Candidates from crystals of space group I-4 with a prescribed formation energy

Which of 13 crystals of space group I-4 has a formation energy of -2.54 eV/atom within 0.10 eV/atom? To answer this, candidates were calculated one after another using PBE as implemented in VASP 6.6.1.

The following table gives the known mean atomic mass for every candidate.

```json
[
  {"candidate": "ZrHfSiGeS8", "mean atomic mass (u)": 52},
  {"candidate": "Mg4SiGeO8", "mean atomic mass (u)": 23},
  {"candidate": "LiZrHfBiO6", "mean atomic mass (u)": 58},
  {"candidate": "SrCaZrHfO6", "mean atomic mass (u)": 49},
  {"candidate": "ZrHfSiGeSe8", "mean atomic mass (u)": 84},
  {"candidate": "SnO2", "mean atomic mass (u)": 50},
  {"candidate": "Mn3Ge3Sn2As6", "mean atomic mass (u)": 76},
  {"candidate": "ZrHfSiGeO8", "mean atomic mass (u)": 42},
  {"candidate": "LiCdPO4", "mean atomic mass (u)": 31},
  {"candidate": "LaScNb2O8", "mean atomic mass (u)": 41},
  {"candidate": "KIn2AgSe4", "mean atomic mass (u)": 87},
  {"candidate": "MgCu2GeTe4", "mean atomic mass (u)": 92},
  {"candidate": "Al4GaSb5", "mean atomic mass (u)": 79}
]
```

The choice of the next candidate draws on earlier results for crystals of space group I-4, in which a higher mean atomic mass was mostly accompanied by a higher formation energy.

Starting with LiCdPO4, the calculated formation energy is -2.06 eV/atom.

Since the result is too high, a candidate with a lower mean atomic mass was selected, namely Mg4SiGeO8 (23 u), which gives -2.55 eV/atom.

This crystal is therefore the one sought, and the search ends here.